## Searching among point defects in crystals that contain sulfur for a given change in volume per atom

Calculations with PBE+D3(BJ) in VASP are used to find which of 12 point defects in crystals that contain sulfur reaches a change in volume per atom of 1.650 %, within 0.100 %. We go through the candidates one by one.

Earlier calculations provide a useful starting point. The table lists the distance to the site's neighbours of every candidate.

```
candidate      crystal structure                      defect  mean distance to neighbours (Å)
GeSn4Se5S5                  P3m1                      20% Cl                           2.8362
TaWS4                      P-6m2  Cl-doped, cell of 24 atoms                           2.4853
TiSnS4                      P2/m  Nb-doped, cell of 24 atoms                           2.4698
NbWSe2S2                   P-6m2  Br-doped, cell of 24 atoms                           2.6237
HfReSe2S2                  P-6m2  As-doped, cell of 24 atoms                           2.6085
Sb4Se3S3                  Pmc2_1  Te-doped, cell of 40 atoms                           3.0836
Ga6In6TeSe9S2               P31m  Bi-doped, cell of 24 atoms                           2.9110
NbSeSBr2                    C2/m   P-doped, cell of 30 atoms                           2.2251
TiSn2Se5S                   P3m1  Cl-doped, cell of 36 atoms                           2.7528
TaMoSe2S2                  P-6m2   V-doped, cell of 24 atoms                           2.4818
WSeS                          Cm                    12.5% As                           2.5557
SnSeS                       P3m1  Nb-doped, cell of 24 atoms                           2.5097
```

We can make use of earlier results for point defects in crystals that contain sulfur. In those, the distance to the site's neighbours and the change in volume per atom mostly rise together, so a larger distance to the site's neighbours points to a larger change in volume per atom.

Our first calculation is for As-doped HfReSe2S2. The change in volume per atom is 0.242 %. We are below the target, so the next crystal should have a larger distance to the site's neighbours. Bi-doped Ga6In6TeSe9S2 fits, with 2.9110 Å, and gives 1.987 %. A linear estimate from the last two results points to a distance to the site's neighbours of about 2.8526 Å. Among the remaining crystals, GeSn4Se5S5 with 20% Cl is closest at 2.8362 Å, and it yields 1.604 %. We stop at GeSn4Se5S5 with 20% Cl. Its value of 1.604 % meets the target of 1.650 %, after three runs in total.